I wanted to find out which of 15 crystals of space group R3m that contain sulfur had a bulk modulus of 58 GPa, within 1 GPa. The candidates were calculated one at a time with PET-OMat-S in UPET. The table below lists the mean nearest-neighbour distance of each candidate, taken from earlier calculations.

\begin{tabular}{lr}
\hline
candidate & mean nearest-neighbour distance (Å) \\
\hline
ZnSiCS & 2.048 \\
Be5Hg2TeS6 & 2.209 \\
ZnAlAsS & 2.380 \\
GeSnSeS & 2.719 \\
ZnAlPS & 2.337 \\
Zn5TeSeS3 & 2.407 \\
ZnCd7Te4S4 & 2.633 \\
Cd4HgSe4S & 2.655 \\
ZnAlSbS & 2.443 \\
MgCu4SeS4 & 2.282 \\
In2CS & 2.300 \\
Zn2Hg6Te6SeS & 2.649 \\
MgHgS2 & 2.502 \\
ZnBe3Se2S2 & 2.182 \\
CdCuS2 & 2.357 \\
\hline
\end{tabular}

Earlier results showed a trend for crystals of space group R3m that contain sulfur: those with a larger mean nearest-neighbour distance mostly had a lower bulk modulus. This guided which candidate was tried.

The first calculation was for GeSnSeS, and the result was 34 GPa. Because the result was too low, the search turned to a smaller mean nearest-neighbour distance. MgHgS2, with a mean nearest-neighbour distance of 2.502 Å, gave 52 GPa. From a straight line through the last two results, the target corresponded to a mean nearest-neighbour distance of about 2.430 Å. Among the candidates left, ZnAlSbS was nearest at 2.443 Å. Its result was 50 GPa. Contrary to the rule of thumb, the result for ZnAlSbS was further from the target. So the mean nearest-neighbour distance was not all that counted, and I carried on with the search. To bring the value up, a candidate with a smaller mean nearest-neighbour distance was needed. The choice was CdCuS2, at 2.357 Å, and its result was 62 GPa. A linear estimate from the last two results placed the target at a mean nearest-neighbour distance of about 2.386 Å. The nearest candidate left was ZnAlAsS (2.380 Å), which gave 64 GPa. The result for ZnAlAsS moved away from the target, against the rule of thumb, which showed that the mean nearest-neighbour distance was not all that mattered. The search continued. Since the result was above the target, I moved to a larger mean nearest-neighbour distance and took Zn5TeSeS3 (2.407 Å). This gave 58 GPa. This crystal was therefore the one sought, found after six runs.